For Al2GaInN4 (P3m1), we look for the biaxial strain in the (0001) plane that gives an in-plane stress of -3.751 GPa, accepting a deviation of 0.700 GPa. The runs are done with VASP at the PBE level. No settings other than -2, -1, +1 and +2 % can be used for a run.

The starting point is +2 %, with a result of 6.531 GPa. Known from physics: more stretching needs more tensile stress. With the current value too high, the search moves to -1 % and obtains -3.688 GPa. Since this value is within the tolerance, we stop here, after two runs.